Which of 10 crystals of three elements reaches an effective electron mass of 0.555 mₑ within 0.020 mₑ? We answer this by calculating each candidate in turn with GLLB-SC in GPAW. We take the crystal structures as relaxed with r2SCAN and do not relax them again. The following table collects the minimum direct gap of the candidates, taken from earlier calculations.

| candidate | minimum direct gap (eV) |
|---|---|
| Ga2AsP (R3m) | 1.78 |
| K3InF6 (Fm-3m) | 10.23 |
| CdHgS2 (Cm) | 1.10 |
| MgHCl (P6_3/mmc) | 6.69 |
| Al2CdTe4 (I-4) | 2.85 |
| K3BrO (Pm-3m) | 4.39 |
| MgZn3O4 (P3m1) | 3.00 |
| Sc2GaN3 (I4/mmm) | 2.01 |
| Ga2HgSe4 (I-4) | 1.84 |
| Zn5PbTe6 (P3m1) | 1.77 |

Earlier results for crystals of three elements show that those with a larger minimum direct gap mostly have a larger effective electron mass. This guides the choice of candidates.

1. Ga2AsP comes first and gives 0.111 mₑ.
2. Since the value lies below the target, we choose a larger minimum direct gap and calculate MgHCl (6.69 eV), which gives 0.494 mₑ.
3. The value falls short, so we move to K3InF6, with a larger minimum direct gap of 10.23 eV. It returns 0.766 mₑ.

The screening stops at this point. For the target of 0.555 mₑ, the results so far and the guiding rule call for a minimum direct gap between 6.69 eV and 10.23 eV. None of the candidates still untried lies in that interval. Of the crystals computed, MgHCl comes closest, with 0.494 mₑ.